### Finding a wanted density of states at the Fermi level among crystals with the bcc structure

My question here is which of 9 crystals with the bcc structure reaches a density of states at the Fermi level of 2.1 states/eV per atom, with a tolerance of 0.1 states/eV per atom. I answered it by calculating candidates one after another with PBEsol in VASP 6.6.1. Earlier calculations provide the mean nearest-neighbour distance of every candidate, and I collect them here.

| candidate | mean nearest-neighbour distance (Å) |
|---|---|
| Mn | 2.38 |
| Ru | 2.61 |
| Ni | 2.38 |
| Mo | 2.71 |
| Nb | 2.83 |
| Ag | 2.79 |
| Au | 2.81 |
| Ti | 2.78 |
| Fe | 2.41 |

To choose among the candidates, I rely on a trend seen in earlier results for crystals with the bcc structure: where the mean nearest-neighbour distance is larger, the density of states at the Fermi level is mostly lower.

The search starts with Mo. Its density of states at the Fermi level is 0.6 states/eV per atom. This is too low, so I turned to a crystal with a smaller mean nearest-neighbour distance: Mn, whose mean nearest-neighbour distance is 2.38 Å. It gives 2.1 states/eV per atom. This crystal is the one sought, and two runs were enough to find it.